## Finding the strain along [0001] under uniaxial stress that gives Co3NiSi4 (R3) a chosen density

We asked at which strain along [0001] under uniaxial stress the density of Co3NiSi4 (R3) reaches 6.827 g/cm³, to within 0.006 g/cm³, and answered this with AM05 calculations in SIESTA. Runs could be performed only at -1.2, 0, +1.2 and +2.4 %.

We started at 0 %, which gives 6.788 g/cm³.

Our value is too low. We know that stretching a crystal usually lowers its density, so the next setting to try is -1.2 %, and it yields 6.827 g/cm³. With this, the target of 6.827 g/cm³ is met within the tolerance, and the search is finished after two runs.